# On the pressure required for a given density of TiH2 (I4/mmm)

The task is to find the pressure at which the density of TiH2 (I4/mmm) reaches 4.256 g/cm³, within 0.010 g/cm³. This is answered by calculations with PBEsol in Quantum ESPRESSO. Only the settings 0, 3, 6, 9 and 12 GPa are available for the runs.

The search begins at 0 GPa, where the result is 3.970 g/cm³. The result so far is too low, and since pressure raises the density, the setting 6 GPa is the appropriate next step. It gives 4.121 g/cm³. Drawing a straight line through the last two points puts the target near 11.4 GPa. The next run is therefore made at 12 GPa, the nearest available setting, and gives 4.259 g/cm³. The result agrees with the target of 4.256 g/cm³ within the tolerance, so the search is complete after three runs.